Among 15 crystals that contain vanadium, which one has a mean nearest-neighbour distance of 2.356 Å (within 0.030 Å)? We compute candidates singly with PBEsol in the unnamed plane-wave code.

We start from the known mean atomic mass of all candidates:

| candidate | structure | mean atomic mass (u) |
|---|---|---|
| Ta3Nb4VC6N2 | Cm | 67 |
| VSnO4 | Pmn2_1 | 39 |
| Zr3VMo2N6 | P3m1 | 50 |
| VS | WC type | 42 |
| VBe3O4 | Pm-3m | 18 |
| HfV2 | cubic Laves | 93 |
| ZrV | Cmmm | 71 |
| MgVS2 | C2/m | 35 |
| HfVS4 | P2_1/c | 60 |
| VMnO3 | R3c | 31 |
| VAlC2 | R-3m | 25 |
| V3Pd | Pm-3n | 65 |
| HfNb2VN4 | P-6m2 | 59 |
| VRuN2 | P-6m2 | 45 |
| Nb5V4W | P4/mmm | 85 |

We let earlier results guide the choice: for crystals that contain vanadium, the mean nearest-neighbour distance is mostly larger where the mean atomic mass is higher.

We start with ZrV, which gives 2.730 Å. The result exceeds the target. Next comes VS, whose mean atomic mass is lower at 42 u, and it yields 2.353 Å. That matches the target 2.356 Å within the tolerance, and the search stops at this crystal after two runs.